Target: a mean nearest-neighbour distance of 2.1379 Å for YSc2In2N5 (C2/m), to within 0.0050 Å, by varying the thickness of a film with (100) faces. Calculations were done with MACE-MPA-0 in MACE. The settings open to us are limited to 4.7, 9.5, 14.2 and 19 Å.

We started at 14.2 Å, which gives 2.2239 Å. The value lies above the target, so a second point at 4.7 Å was calculated to fix the direction. It gives 2.1404 Å. That is within the tolerance of the target, so the search stops here.